### Screening of crystals of three elements for a target Debye temperature

This section describes a search among 14 crystals of three elements for a Debye temperature of 359.83 K (tolerance 10.00 K). Candidates were calculated sequentially with r2SCAN in GPAW 26.7.0. Earlier calculations provide the mean nearest-neighbour distance for every candidate. These values are collected in the following table.

```
candidate,structure,mean nearest-neighbour distance (Å)
RbTlH2,P4/mmm,2.983
NbFeBi,half-Heusler,2.620
Al3As2P,I-4m2,2.422
HfTaGe2,P4/mmm,2.654
Sn4Se3S,Pm-3m,2.979
LiCo2Si,Heusler,2.353
InAgS2,I-42d,2.500
AlGa3Sb4,P-43m,2.657
Li2InNi,F-43m,2.670
ScNiBi,half-Heusler,2.689
AlIn2P3,I-4m2,2.468
HgCdSe2,P3m1,2.664
AlRu2Mo,Heusler,2.637
NaLi5Sb2,P3m1,2.783
```

For crystals of three elements, earlier calculations indicate that the Debye temperature is mostly lower where the mean nearest-neighbour distance is larger. This relation informed the order in which candidates were examined.

1. The first calculation, for Li2InNi, yields a Debye temperature of 323.12 K.
2. As the result falls short of the target, we turned to NbFeBi, whose mean nearest-neighbour distance is smaller (2.620 Å). The calculated value is 305.65 K.
3. The result for NbFeBi moved away from the target, contrary to the rule of thumb, so the mean nearest-neighbour distance is evidently not the only factor. Since the result is too low, a candidate with a smaller mean nearest-neighbour distance was selected, namely InAgS2 (2.500 Å), which gives 197.27 K.
4. The calculation for InAgS2 runs counter to the rule of thumb, indicating that factors other than the mean nearest-neighbour distance also play a role. As the result falls short of the target, we turned to LiCo2Si, whose mean nearest-neighbour distance is smaller (2.353 Å). The calculated value is 702.16 K.
5. A straight line through the last two results puts the target at a mean nearest-neighbour distance of about 2.453 Å. Of the remaining candidates, AlIn2P3 comes closest (2.468 Å), and it gives 358.17 K.

This crystal is therefore the one sought, and the search ends here.